To find a crystal with a density of states near the Fermi level of 0.561 states/eV per atom (within 0.020 states/eV per atom) among 9 films that contain zirconium, I ran PBEsol calculations in Quantum ESPRESSO, one candidate after another. The candidates' mean nearest-neighbour distances, from calculations done earlier, are set out in this table:

\begin{tabular}{lrrr}
\hline
candidate & crystal structure & film & mean nearest-neighbour distance (Å) \\
\hline
ZrN(110) & rock salt & 8.0 Å & 2.1704 \\
ZrTi2WC4(11-20) & R-3m & 6.2 Å & 2.0458 \\
ZrHf2CN(11-20) & R3m & 6.5 Å & 2.1162 \\
ZrAgAu(110) & – & 10 Å, Ag at the surface & 2.8657 \\
ZrTaCN(110) & P4/mmm & 9.0 Å & 2.1545 \\
ZrB2(11-20) & P6/mmm & 6.3 Å & 1.9909 \\
ZrWN2(11-20) & P-6m2 & 5.5 Å & 2.0970 \\
ZrAg(110) & P4/nmm & 4.9 Å & 2.8087 \\
ZrHfTiN3(010) & Imm2 & 8.9 Å & 2.1289 \\
\hline
\end{tabular}

Past results for films that contain zirconium show the mean nearest-neighbour distance and density of states near the Fermi level rising together for the most part, with a larger mean nearest-neighbour distance generally meaning a higher density of states near the Fermi level. That shaped the order of the search. I started with ZrWN2(11-20), which came out at 0.214 states/eV per atom. Since the result is below the target, I picked ZrAg(110), whose mean nearest-neighbour distance is larger, at 2.8087 Å. It came out at 1.099 states/eV per atom. Being above the target, this pointed towards a smaller mean nearest-neighbour distance, so I took ZrHfTiN3(010) next, with a mean nearest-neighbour distance of 2.1289 Å, and got 0.463 states/eV per atom. Going by a straight line through the last two results, the target should lie at a mean nearest-neighbour distance near 2.2336 Å. I chose ZrN(110) (2.1704 Å), the closest of those not yet tried, and got 0.527 states/eV per atom. I've come to the end of the search without finding a match. Going by the results so far and the rule we've been searching by, the crystal we want should have a mean nearest-neighbour distance between 2.1704 Å and 2.8087 Å, but none of the candidates I haven't yet tried falls in that range. Over four runs in all, the nearest I got was ZrN(110), at 0.527 states/eV per atom.